Calculations with PET-OMat-S in UPET 0.3.1 serve to establish the biaxial strain in the (001) plane at which TiV2WN4 (Pmm2) attains a volume per atom of 9.449 Å³, within 0.020 Å³. The available runs are restricted to the settings -1.6, -0.8, 0, +0.8 and +1.6 %.

A first calculation at 0 % gives 9.337 Å³.
As the current value is too low and stretching a crystal usually gives it more volume, the search moves to +1.6 %. The result there is 9.566 Å³.
A linear estimate from the last two runs places the target near +0.78 %. The closest setting available, +0.8 %, yields 9.450 Å³.
The result agrees with the target of 9.449 Å³ within the tolerance, so no further run is needed.